Which of 11 crystals that contain nitrogen has a Debye temperature of 312.6 K, within 10.0 K? We calculate the Debye temperature one candidate at a time with SevenNet-0 in SevenNet 0.13.0. From earlier calculations, the volume per atom of every candidate is already known:

```
candidate  structure  volume per atom (Å³)
Zr4HfC2N3     I4/mmm                  12.5
NbNF          Pmn2_1                  13.3
HfCdN2          P3m1                  13.8
Sc6GaInN8       C2/m                  11.5
YSc3InN5         R3m                  12.4
HfTi6N7         C2/m                   9.9
Ta2WCN2         P3m1                  11.0
Zr7VN8         P-3m1                  12.3
Sc4GaN5         Immm                  11.1
ZrTiN2        P4/mmm                  11.1
Hf2SeN2        P-3m1                  15.1
```

Among crystals that contain nitrogen, a larger volume per atom has mostly gone with a lower Debye temperature in earlier results, and the search uses this as a guide.

A first run on Zr7VN8 yields 528.8 K. Above target, so we choose a larger volume per atom. Hf2SeN2 (15.1 Å³) gives 309.4 K. With this result, the crystal that was looked for is found after two runs.